# A screen of crystals of two elements by effective electron mass

To find which of 15 crystals of two elements reached an effective electron mass of 0.9 mₑ, within 0.1 mₑ, candidates were calculated singly with WC in SIESTA. Before these calculations, the crystal structures had been relaxed with PBEsol.

For each candidate, the band gap was known from previous calculations. These values are collected in the following table.

```
candidate          band gap (eV)
Si3N4 (P6_3/m)               4.1
In2O3 (Ia-3)                 1.0
InP (zinc blende)            0.7
GaP (zinc blende)            1.5
NiO (R-3m)                   0.8
Nb2O5 (C2/c)                 2.5
BN (wurtzite)                5.1
Ga2O3 (C2/m)                 2.1
SiO2 (I-4m2)                 6.5
Ga2O3 (R-3c)                 2.6
Sc2O3 (C2/m)                 3.7
Sc2O3 (R-3c)                 4.2
AlP (zinc blende)            1.4
Al2O3 (R-3c)                 6.0
In2O3 (R-3c)                 1.0
```

Among crystals of two elements, a larger band gap had mostly gone together with a larger effective electron mass in earlier results. The search made use of this.

The search began with Si3N4, which gave 0.5 mₑ. Since the value was below the target, BN was tried next, with a larger band gap of 5.1 eV. The result was 0.4 mₑ. The value for BN ended up further from the target, so the band gap evidently did not settle everything. The search proceeded. With the result too low, the next pick was SiO2, whose band gap was larger at 6.5 eV. It gave 0.9 mₑ. That was close enough to 0.9 mₑ, so this crystal was the one the search had been looking for. It took three runs.